The task is to find the share of Ge replaced by Si at which Ge2CSO (Cc) has a formation energy of -0.5598 eV/atom, to within 0.0300 eV/atom. The calculations use MACE-MPA-0 in MACE 0.3.16. Keep in mind that runs exist only for 0, 25, 50, 75 and 100 %, so the answer must be one of these settings.

The search starts at 75 %, and the value there is -0.7108 eV/atom. Too low so far. A second point is needed to see the direction, and the run at 100 % gives -0.8725 eV/atom. A linear estimate from the last two results puts the target near 52 %. We run the closest available setting, 50 %, and obtain -0.5528 eV/atom. This is close enough to -0.5598 eV/atom to stop, after three runs in total.